# Searching crystals that contain silicon for a chosen Sommerfeld coefficient

Using PBEsol+DMFT in w2dynamics, we calculate the Sommerfeld coefficient of 15 crystals that contain silicon one at a time until one reaches 6.66 mJ/(K²·mol of atoms), within 0.80 mJ/(K²·mol of atoms). The crystal structures entering these calculations had been relaxed with PBEsol in a prior step. DMFT describes the paramagnet at 600 K.

Earlier calculations give the maximum instantaneous d-shell moment of each candidate, as listed in the following table.

```
candidate,structure,max. instantaneous moment of a d shell (μB)
HfPdSi,Pnma,0.80
MnSi2,P4/mmm,1.80
Pd2Si,antifluorite,0.76
Mn2SiGe,P2_1,2.07
TaPdSi,Pnma,0.80
Mn5CoSi6,Immm,2.17
V4Fe7RhSi4,P-43m,1.78
Ti2SiGe,Pmc2_1,1.64
VSi2,Fddd,1.83
Fe6Si2B,P-62m,2.09
Mn4SiGe3,R3,2.12
Fe6SiGe2,P-62m,2.24
Fe2Ni2Ir5Si,P4/mmm,2.15
Zn2CdCo6Si3,Cmmm,1.32
CdCo6Hg2Si3,Cmmm,1.34
```

Among crystals that contain silicon, a larger maximum instantaneous d-shell moment has mostly gone together with a larger Sommerfeld coefficient in earlier results, and the search makes use of this.

1. A first calculation on Ti2SiGe yields 0.57 mJ/(K²·mol of atoms).
2. Being below the target, this result leads us to Mn2SiGe, which has a larger maximum instantaneous d-shell moment of 2.07 μB. The calculation returns 6.80 mJ/(K²·mol of atoms).

This crystal is therefore the one being looked for, and the search stops.